Search for the share of Zn replaced by Pb that sets the maximum zone-centre vibration frequency of ZnTe (zinc blende)

Using r2SCAN in the unnamed plane-wave code, runs at several settings of the share of Zn replaced by Pb are made until the maximum zone-centre vibration frequency of ZnTe (zinc blende) lies within 4 cm⁻¹ of 101 cm⁻¹. Calculations are available only at 0, 25, 50, 75 and 100 %.

A first calculation at 50 % gives 154 cm⁻¹. This lies above the target, and the direction is not yet known. The second run, at 25 %, gives 156 cm⁻¹. The wrong direction was taken. At 75 %, on the other side, the value is 132 cm⁻¹. The target is not yet reached in this direction. At 100 %, further on, the value is 103 cm⁻¹. This meets the target of 101 cm⁻¹ within the tolerance, and no further runs are needed.